Crystals that contain lead: picking a crystal with the desired effective electron mass

Among 9 crystals that contain lead, I looked for one with an effective electron mass of 0.159 mₑ to within 0.010 mₑ, running rev-vdW-DF2 in VASP 6.6.1 on one candidate after the other. Earlier calculations already provide the band gap of all candidates:

| candidate | structure | band gap (eV) |
|---|---|---|
| CdPbO2 | P4/nmm | 1.2 |
| CdPbSeS | P6_3mc | 1.0 |
| PbBi2Se4 | R-3m | 0.3 |
| SrPbAsI | R3m | 1.4 |
| Zn3PbO4 | R3m | 0.9 |
| CaPb2I6 | P3m1 | 2.3 |
| Pb4TeSe2S | Cm | 0.6 |
| HgPb2I6 | P3m1 | 1.2 |
| PbI2 | Cmce | 2.2 |

In earlier results for crystals that contain lead, the band gap and the effective electron mass mostly rise together. A larger band gap therefore points to a larger effective electron mass, and that guides the choice.

The search begins with PbI2, which gives 0.324 mₑ. The result is above the target, so I moved to a crystal with a smaller band gap, namely SrPbAsI at 1.4 eV. It gives 0.367 mₑ. The value for SrPbAsI went away from the target despite its band gap, so that property alone does not settle it. The search goes on from here. To bring the value down, the next candidate has a smaller band gap: Pb4TeSe2S (0.6 eV). The result is 0.152 mₑ. That result is within the tolerance of the target, so this is the crystal the search was after.